### Tuning the density of Sr2TiRuO6 (P4/mmm) by biaxial strain in the (001) plane

The question is which biaxial strain in the (001) plane gives Sr2TiRuO6 (P4/mmm) a density of 5.48 g/cm³, allowing a deviation of 0.01 g/cm³. I answer it with UPET, at the PET-OMat-S level. Only the settings -1.2, 0, +1.2 and +2.4 % are open to calculation.

The run at 0 % comes first and gives 5.66 g/cm³. I next try +2.4 %, because the current value is too high and stretching a crystal usually lowers its density. The run gives 5.48 g/cm³. This meets the target of 5.48 g/cm³ within the tolerance, so no further run is needed.